Screening films that contain yttrium by band gap

Among 12 films that contain yttrium, we look for one with a band gap of 0.49 eV, within 0.09 eV. The band gap is calculated for one candidate at a time with PBE in the unnamed plane-wave code.

The starting point is the mean nearest-neighbour distance of each candidate, which earlier calculations have already supplied:

| candidate | crystal structure | film | mean nearest-neighbour distance (Å) |
|---|---|---|---|
| YInB2N4(010) | Cm | 7.2 Å | 1.66 |
| Y2ScInN4(100) | I4/mmm | 4.8 Å | 2.23 |
| Y5Mn5Al3Pb2(100) | – | 10 Å, Pb at the surface | 2.65 |
| YScAlInN4(010) | Cm | 5.3 Å | 1.98 |
| Y2Sc3N5(110) | I4/mmm | 7.1 Å | 2.24 |
| Y3In2N5(11-20) | R-3m | 3.4 Å | 2.15 |
| Y2AlSi2(100) | Immm | 8.2 Å | 2.68 |
| Ba2YCu3O6(101) | P4/mmm | 7.4 Å | 2.01 |
| Ba2YNbO6(110) | Fm-3m | 6.0 Å | 2.12 |
| La3Y2C10(110) | – | 14 Å, Y at the surface | 1.73 |
| YAlO3(11-20) | R-3c | 5.3 Å | 1.93 |
| YTaGa6(100) | I4mm | 6.0 Å | 2.80 |

Among films that contain yttrium, a larger mean nearest-neighbour distance has mostly gone together with a smaller band gap in earlier results, and the search makes use of this.

For YInB2N4(010), tried first, the band gap is 1.14 eV. To bring the value down toward the target, we take YScAlInN4(010), with a larger mean nearest-neighbour distance of 1.98 Å. Its result is 0.81 eV. Joining the last two results with a straight line points to a mean nearest-neighbour distance near 2.29 Å. The closest remaining candidate is Y2Sc3N5(110), at 2.24 Å, which yields 0.24 eV. Following a straight line through the latest pair of results gives a mean nearest-neighbour distance of about 2.13 Å. At 2.12 Å, Ba2YNbO6(110) is the closest candidate left, and it gives 2.26 eV. A straight line through the last two results puts the target at a mean nearest-neighbour distance of about 2.23 Å. Of the candidates left, Y2ScInN4(100) comes nearest (2.23 Å), and it gives 0.45 eV. That result lies within the tolerance, which makes this crystal the one being sought. The search ends after five runs.